Adjusting share of La replaced by Y to reach a chosen lattice parameter a for LaAlO3 (cubic perovskite)

Runs with MACE-MPA-0 in MACE are used to pin down the share of La replaced by Y at which the lattice parameter a of LaAlO3 (cubic perovskite) equals 3.770 Å, to within 0.005 Å. Worth bearing in mind that runs are limited to 0, 25, 50, 75 and 100 %.

The first run, at 0 %, gives 3.815 Å. As the opening run used the end-most setting and the result was too high, the search can only go one way from here. 25 % gave 3.792 Å. Drawing a straight line through the last two points puts the target near 49 %. We run the nearest available setting, 50 %, and get 3.767 Å. This meets the target of 3.770 Å to within the tolerance, and the search ends.